The task is to find the share of Al replaced by In that brings the mean nearest-neighbour distance of Al2Ga2Sb3As (R3m) to 2.651 Å, within 0.003 Å. Each run is a PET-OMat-S calculation in UPET 0.3.1. Runs are available only at 0, 16.7, 66.7, 83.3 and 100 %.

The starting point is 100 %. There the value is 2.665 Å. The first run used an extreme setting. Its value is too high. Only settings on one side remain. The next run uses 66.7 %. It gives 2.643 Å. A straight line through the last two runs reaches the target at about 79 %. The nearest available setting is 83.3 %. It gives 2.652 Å. The result is close enough to 2.651 Å. The search is complete after three runs.